The goal is a mean nearest-neighbour distance of 2.4780 Å for CoRu (P3m1), with a tolerance of 0.0020 Å. We vary the strain along [0001] under uniaxial stress and calculate each case with PBEsol in VASP. Not every setting can be computed. The runs are limited to -0.8, 0, +0.8 and +1.6 %.

We start at 0 %. The result is 2.4887 Å.

Here the result is too high. Since stretching a crystal usually moves its atoms apart, we can tell where to look rather than guess. The next run uses -0.8 %, and it yields 2.4771 Å.

We are now within the tolerance, and the search is complete.